**Matching a desired band gap within a set of crystals of space group P6_3mc that contain carbon**

The question here is which of 11 crystals of space group P6_3mc that contain carbon has a band gap of 1.22 eV, within 0.05 eV. The band gap is calculated one candidate at a time with HSE06 in VASP 6.6.1. These calculations start from structures that had previously been relaxed with PBEsol.

To guide the choice, the table below gives the known mean atomic mass of every candidate.

| candidate | mean atomic mass (u) |
|---|---|
| AlGaCO | 31.18 |
| ZrSi2C3 | 30.57 |
| VAlC2 | 25.49 |
| NbGaC2 | 46.66 |
| SiSnC2 | 42.70 |
| ScAlCO | 24.99 |
| Si4GeC3 | 27.63 |
| HfSi2C3 | 45.12 |
| TaGaC2 | 68.67 |
| TiSi2C3 | 23.34 |
| HfC | 95.25 |

Since earlier results for crystals of space group P6_3mc that contain carbon show that a higher mean atomic mass mostly goes with a smaller band gap, the mean atomic mass serves as a guide in this search. The search begins with HfSi2C3. Its calculated band gap is 1.72 eV. This is too high, so a crystal with a higher mean atomic mass is next: TaGaC2, whose mean atomic mass is 68.67 u. It gives 1.19 eV. Since this is within the tolerance of the target, no further crystals need to be examined.